This memo records a search for the biaxial strain in the (110) plane at which CdO (rock salt) reaches a mean nearest-neighbour distance of 2.3293 Å, give or take 0.0010 Å. All runs use r2SCAN in the unnamed code. The settings open to me are -1, 0, +1 and +2 %. Nothing in between can be run.

At 0 % the result is 2.3530 Å. It is known that stretching a crystal usually moves its atoms apart. The value I have is too high, so I stepped to -1 % on the appropriate side and obtained 2.3295 Å. This value is acceptable, and I stopped the search.